# Choosing the pressure to tune the band gap of NaSbF6 (Fm-3m)

Using GPAW and PBE0@PBE, we sought the pressure at which the band gap of NaSbF6 (Fm-3m) comes to 8.99 eV, with a tolerance of 0.03 eV. All crystal structures had been relaxed with r2SCAN before these calculations. We can run at 0, 2.5, 5 and 10 GPa and at no other setting.

At 5 GPa, the starting value is 8.77 eV.

The value is too low. With only one point, the direction is unclear, so we try 0 GPa, which gives 8.50 eV.

A linear estimate from the last two runs puts the target at about 9.1 GPa, so we run the closest setting, 10 GPa, and get 9.00 eV.

The result is within tolerance, which ends the search after three runs.